Target: a band gap of 1.0 eV ± 0.1 eV for AlAgS2 (P3m1). The setting varied is share of Al replaced by Ga, and each run is a PBEsol calculation in GPAW 26.7.0. The available settings are limited to 0, 33.3, 66.7 and 100 %.

At 100 %, the starting point, the result is 0.7 eV. An undershoot at the very first run, which used the outermost setting, leaves a single direction open. Moving one step in that direction, to 33.3 %, gives 1.3 eV. From a linear estimate the target should lie at roughly 67 %. The run is made at 66.7 %, the closest available setting, and returns 0.9 eV. This meets the target within the tolerance, and the search finished after three runs.